Among 10 crystals that contain magnesium, I looked for one with a minimum direct gap of 3.7 eV to within 0.2 eV. The calculations were done with G0W0@PBE in ABINIT 10.8.3, one candidate at a time. I should mention that the geometries were relaxed with PBEsol before these calculations were done.

For every candidate the mean atomic mass is already available, as shown in the following table.

```
candidate          structure  mean atomic mass (u)
MgZnO2                P4/mmm                    30
KMgCl3      cubic perovskite                    34
Mg2SeS                 P-4m2                    40
CsMgF3      cubic perovskite                    43
Mg2ZnS3                P-3m1                    35
MgCdSeS                 P3m1                    62
Mg3SeS2                P-6m2                    36
MgZn2S3                 P3m1                    42
MgSe               NiAs type                    52
Mg2HgTe2Se              P3m1                    97
```

For crystals that contain magnesium, earlier results suggest that the mean atomic mass and the minimum direct gap mostly move in opposite directions: a higher mean atomic mass tends to mean a smaller minimum direct gap. I chose the candidates with this in mind.

First came Mg2SeS. Its minimum direct gap came out at 4.4 eV.

That is too high, so the next candidate has a higher mean atomic mass: CsMgF3, with 43 u. It gave 10.5 eV.

Against the rule of thumb, CsMgF3 took the result further from the target. So the mean atomic mass is only part of the picture, and the search continues. Since the result is above the target, I moved to a higher mean atomic mass and took Mg2HgTe2Se (97 u), which gave 0.9 eV.

The value is too low, so the next choice was MgCdSeS, whose mean atomic mass is lower at 62 u. It came out at 3.0 eV.

From the two latest results, a straight line suggests a mean atomic mass of roughly 50 u. Among the remaining candidates, MgSe is closest with 52 u. Its result was 3.6 eV.

That matches the target of 3.7 eV within the tolerance, so this is the crystal I was looking for. It took five runs to find it.